Choosing the biaxial strain in its plane that gives PtSnSe4 (single layer) a target band gap

We search for the biaxial strain in its plane that gives PtSnSe4 (single layer) a band gap of 0.89 eV within 0.01 eV. The band gap is calculated with PBE in FLEUR. All crystal structures had previously been relaxed using PBEsol. Only the settings 0, +0.75, +1.5 and +2.25 % are available for calculation.

At 0 %, the first run yields 0.84 eV. At the starting setting, which lies at one end of the range, the value came out too low. All remaining candidates lie on one side of this setting. Of these, +0.75 % was run next. Its result is 0.89 eV. This result matches the target of 0.89 eV within the tolerance. The search ends here, after two runs.